Among 11 films with (110) faces, one with an ionisation energy of 4.9 eV (tolerance 0.1 eV) is wanted. Candidates are calculated singly with PBE in GPAW 26.7.0. The table lists the band gap of each candidate, taken from earlier calculations.

```json
[
  {"candidate": "GeSiC2(110)", "crystal structure": "I-42d", "film": "7.9 Å, H-capped", "band gap (eV)": 2.276},
  {"candidate": "BeSiN2(110)", "crystal structure": "I-42d", "film": "8.6 Å", "band gap (eV)": 2.671},
  {"candidate": "In2Si2O7(110)", "crystal structure": "C2/m", "film": "15.7 Å", "band gap (eV)": 2.149},
  {"candidate": "Na2Te(110)", "crystal structure": "antifluorite", "film": "10.4 Å", "band gap (eV)": 2.098},
  {"candidate": "In2AsN(110)", "crystal structure": "–", "film": "9 Å, N at the surface", "band gap (eV)": 0.183},
  {"candidate": "ZrGeTe4(110)", "crystal structure": "Cmc2_1", "film": "11.5 Å", "band gap (eV)": 0.481},
  {"candidate": "Si7Se2S12(110)", "crystal structure": "–", "film": "14 Å, Se at the surface", "band gap (eV)": 2.125},
  {"candidate": "LiMgAs(110)", "crystal structure": "half-Heusler", "film": "8.8 Å", "band gap (eV)": 1.476},
  {"candidate": "KTlI2(110)", "crystal structure": "P4/mmm", "film": "9.2 Å", "band gap (eV)": 2.343},
  {"candidate": "Pb2SeS(110)", "crystal structure": "P4/mmm", "film": "9.2 Å", "band gap (eV)": 0.726},
  {"candidate": "HfC(110)", "crystal structure": "zinc blende", "film": "14.3 Å", "band gap (eV)": 0.156}
]
```

Earlier results for films with (110) faces show that those with a larger band gap mostly have a higher ionisation energy. This guides the choice of the next candidate. The search begins with Pb2SeS(110), whose ionisation energy is 4.4 eV. The result is below the target. We move to a larger band gap and try LiMgAs(110) (1.476 eV), which gives 4.5 eV. Below the target, so the search turns to a larger band gap. Na2Te(110), at 2.098 eV, yields 4.7 eV. That is too low, so a crystal with a larger band gap comes next: GeSiC2(110), with a band gap of 2.276 eV. It gives 4.8 eV. It is the crystal that was looked for, found after four runs.